The aim is to identify, from 12 films that contain selenium, a crystal whose electron affinity equals 3.98 eV with a tolerance of 0.04 eV. Candidates are calculated one after another with PBE in VASP 6.6.1. Prior to these calculations, all structures were relaxed using PBEsol. The table below gives the band gap of each candidate, taken from previous calculations.

| candidate | crystal structure | film | band gap (eV) |
|---|---|---|---|
| Hf2Ti2SeO7(100) | – | 8 Å, Se at the surface | 2.6 |
| Zn2SeS(11-20) | R3m | 7.8 Å | 2.2 |
| Ge2SnSe3(11-20) | P3m1 | 4.0 Å | 1.0 |
| Cd2TeSe(11-20) | R3m | 6.7 Å | 1.5 |
| GePb4Te4Se(11-20) | R3m | 6.6 Å | 0.5 |
| Cd3TeSeS(11-20) | P3m1 | 4.3 Å | 2.0 |
| InCuSeS(11-20) | P3m1 | 8.0 Å | 0.6 |
| LiAsSe2(010) | Cc | 13.5 Å | 0.6 |
| Cd2HgTe2Se(11-20) | P3m1 | 6.7 Å | 1.2 |
| PdSeS(010) | P2_1/c | 5.8 Å | 0.5 |
| Zn2Cd3Se2S3(11-20) | R3m | 8.1 Å | 1.8 |
| Pb4TeSe2S(100) | C2/m | 21.3 Å | 0.6 |

Among films that contain selenium, previous calculations show that a larger band gap generally accompanies a smaller electron affinity. The selection is informed by this correlation. The first candidate, Pb4TeSe2S(100), gives an electron affinity of 4.46 eV. With the value too high, a larger band gap is sought, and Cd2TeSe(11-20) (1.5 eV) is selected. It returns 3.90 eV. From a linear estimate through the last two points, the target should lie at a band gap of approximately 1.4 eV. We therefore calculate Cd2HgTe2Se(11-20) (1.2 eV), the nearest remaining candidate, obtaining 3.99 eV. With 3.99 eV, Cd2HgTe2Se(11-20) satisfies the target of 3.98 eV after three runs.